### Selecting by effective hole mass among crystals of three elements

Among 11 crystals of three elements, I wanted to find one with an effective hole mass of 0.933 mₑ, allowing 0.030 mₑ. Rather than calculating all of them, I computed the effective hole mass with PBE+D3(BJ) in PySCF for one candidate after another. The geometries come from an earlier relaxation with PBEsol. The following table summarises the band gap of each candidate, taken from calculations carried out earlier.

```
candidate  structure  band gap (eV)
Ba4Se3S        Pm-3m            2.0
Li4SeS          R-3m            3.4
Li8SeO3        Pm-3m            2.8
Al4SbAs3       P-43m            0.8
Cs2IBr        P4/mmm            4.1
Al4Sb3As       P-43m            0.8
AgAu3O2         R-3m            0.8
Li8Se3O        Pm-3m            2.5
Cs2IBr          Pmmm            3.8
Al3GaSb4       P-4m2            0.8
GaAl3As4       P-4m2            1.5
```

Among crystals of three elements, a larger band gap has mostly gone together with a larger effective hole mass in earlier results, and I let this guide my choice.

A first calculation, for Li8Se3O, gives 0.848 mₑ. The result is below the target. Moving to a larger band gap, I took Li8SeO3, at 2.8 eV, which gives 0.918 mₑ. With this, I have found the crystal sought. The search took two runs.